The aim was to identify the pressure at which Al3Ni2Cu3 (P4mm) has a lattice parameter c of 10.23 Å, within 0.01 Å. To this end, PBEsol calculations were carried out with the unnamed code. Only the settings 0, 5, 10 and 15 GPa could be sampled in the calculations.

At 0 GPa, a value of 10.46 Å was obtained. The value obtained so far was too high. Since pressure usually shortens the lattice parameters, the search moved to 10 GPa, which gave 10.30 Å. A linear estimate from the previous two runs suggests 14.4 GPa. Accordingly, 15 GPa was chosen as the nearest available setting, yielding 10.23 Å. The deviation from the target of 10.23 Å is smaller than the tolerance, and the search was stopped at this point.